# Finding the strain along [010] under uniaxial stress that gives TiCoSi (Pnma) a desired density

This section seeks the strain along [010] under uniaxial stress at which TiCoSi (Pnma) attains a density of 6.07 g/cm³, to within 0.01 g/cm³, using LDA as implemented in SIESTA. Calculations are available only at -3, -1.5, 0, +1.5 and +3 %, so the answer can be given only in terms of these settings.

The first run, at 0 %, gives 6.04 g/cm³. The value obtained so far is too low, and since stretching a crystal usually lowers its density, the next run was placed at -1.5 %, which gave 6.07 g/cm³. With this value inside the tolerance, the search is complete, having taken two runs in total.